At which pressure does the minimum direct gap of CdCN2 (R-3m) come to 2.771 eV? The tolerance is 0.020 eV. Runs are done with PBEsol in Quantum ESPRESSO. The choice is limited to 0, 5, 10 and 20 GPa. Runs at other settings are not possible.

Run 1, at 0 GPa: 2.361 eV. Run one was at an extreme setting. The value was below the target. Only one direction is left to search. 10 GPa was tried next. Result: 2.605 eV.

The last two points on a straight line give about 16.8 GPa for the target. The run goes to 20 GPa, the nearest option, and gives 2.782 eV. This lies within the tolerance. The search ends.